We look for the strain along [0001] under uniaxial stress at which the volume per atom of GaAlAs2 (R3m) reaches 23.15 Å³, within 0.03 Å³, and answer this with MACE-MPA-0 calculations in MACE. We restrict the search to -4.5, -3, -1.5 and 0 %, since the setup allows runs at these settings only.

We start at 0 % and get 23.52 Å³. The last run leaves the value too high. It is known that stretching a crystal usually gives it more volume. Accordingly, the next run takes -3 %, giving 23.14 Å³. That meets the tolerance, and the search for 23.15 Å³ ends here. By interpolation, the setting for exactly 23.15 Å³ is about -2.92 %.